The question here is which biaxial strain in the (0001) plane gives Mn2P2Se3S3 (R3) a volume per atom of 21.66 Å³, within 0.02 Å³. I calculated it with r2SCAN+rVV10 in VASP 6.6.1. I have -0.5, 0, +0.5 and +1 % to choose from when setting up runs, and nothing in between.

I began with 0 % and got 21.83 Å³. The result so far is too high. Since stretching a crystal usually gives it more volume, I moved to -0.5 %, which gives 21.67 Å³. That is close enough to 21.66 Å³, so I ended the search here.